The aim is to establish, by r2SCAN calculations in VASP, the thickness of a film with (001) faces at which the density of states near the Fermi level of ZrTa2C3 (Immm) equals 0.36 states/eV per atom to within 0.02 states/eV per atom. The crystal structures were relaxed beforehand with PBE. Calculations can only be run at the following settings: 4.8, 9.6, 14.5 and 19.3 Å.

At 4.8 Å the result is 0.60 states/eV per atom. Because the first setting was at the edge of the range and its value was too high, the remaining settings all lie in one direction. 9.6 Å follows and returns 0.37 states/eV per atom. The value falls within tolerance, which concludes the search after two runs.